We search among 9 crystals of three elements for one with a density of 5.1 g/cm³ within 0.2 g/cm³, computing one candidate at a time with PBE in GPAW.

The mean atomic mass is already known for every candidate. The table lists it:

| candidate | mean atomic mass (u) |
|---|---|
| ZrCuPb2 (P4/nmm) | 142.29 |
| Co3PdGe4 (C2/m) | 71.72 |
| CoIrSi2 (Pmn2_1) | 76.83 |
| Na2PdO6 (R-3) | 27.60 |
| Si2Ge5Sn5 (Cm) | 84.41 |
| Ag6SnSb (Pmm2) | 110.96 |
| Ti2AlGa (Cmmm) | 48.11 |
| ZrTaC2 (P4/mmm) | 74.05 |
| Si3GePb2 (P-6m2) | 95.21 |

Earlier results for crystals of three elements show that those with a higher mean atomic mass mostly have a higher density. This guides the choice of the next candidate.

Candidate one is Co3PdGe4, which yields 8.4 g/cm³.

Too high. Next comes Na2PdO6, with a lower mean atomic mass of 27.60 u. We obtain 3.8 g/cm³.

From a linear estimate through the last two points, the target lies at a mean atomic mass of about 40.07 u. Ti2AlGa, at 48.11 u, comes closest and returns 5.0 g/cm³.

With its value inside the tolerance around the target of 5.1 g/cm³, this crystal completes the search after three runs.